Calculations with PET-MAD-S 1.6 in UPET are made for one candidate at a time to find which of 15 crystals of space group P4/mmm has a maximum zone-centre phonon frequency without LO shift of 183.19 cm⁻¹ to within 20.00 cm⁻¹.

Values of mean atomic mass, available for all candidates, are given in the following table.

| candidate | mean atomic mass (u) |
|---|---|
| TiRu2W | 108.5 |
| RbBr2Cl | 70.2 |
| Y2GaInN4 | 52.3 |
| V2PC | 36.2 |
| Na2CaZnF6 | 26.5 |
| Sr6SiSN2 | 61.4 |
| GaInB2N4 | 32.8 |
| TiMo3 | 83.9 |
| Cs2LiInI6 | 114.9 |
| K2CaZnF6 | 29.8 |
| Rb2CaZnF6 | 39.0 |
| Hf2SeSCl4 | 76.2 |
| Cd2Pb2TeSe2S | 119.6 |
| K2ZrWS6 | 54.6 |
| K2CuBiF6 | 46.5 |

Among crystals of space group P4/mmm, a higher mean atomic mass has mostly gone with a lower maximum zone-centre phonon frequency without LO shift in earlier results, and the search uses this to choose the next candidate.

The search begins with RbBr2Cl, for which the result is 265.91 cm⁻¹. Since the result is above target, TiMo3 is chosen for its higher mean atomic mass of 83.9 u. It gives 266.95 cm⁻¹. Contrary to the guiding rule, TiMo3 is further from the target. Other factors besides mean atomic mass are involved, and the search goes on. Since the result is above target, TiRu2W is chosen for its higher mean atomic mass of 108.5 u. It gives 281.12 cm⁻¹. TiRu2W deviates from the expected trend: its value moved away from the target. Mean atomic mass alone does not determine the outcome. Continuing. Since the result is above target, Cd2Pb2TeSe2S is chosen for its higher mean atomic mass of 119.6 u. It gives 172.14 cm⁻¹. This crystal meets the target, and no further candidates need to be checked.